**Strain along [11-20] under uniaxial stress needed for a chosen density in Rh (hcp)**

Which strain along [11-20] under uniaxial stress brings the density of Rh (hcp) to 12.024 g/cm³? We accept results within 0.005 g/cm³. Each run is done with UPET 0.3.1 at the PET-OMat-S level. Only the settings 0, +0.8, +1.6 and +2.4 % are available for runs.

Run 1 is at 0 % and gives 12.094 g/cm³.

The last result is too high. The relevant physics is that stretching a crystal usually lowers its density. +0.8 % lies on the side this suggests. Its result is 12.058 g/cm³.

A straight line through the last two runs reaches the target at about +1.56 %. The nearest available setting is +1.6 %, which gives 12.025 g/cm³.

At +1.6 %, the result of 12.025 g/cm³ is close enough to 12.024 g/cm³. We stop here after three runs.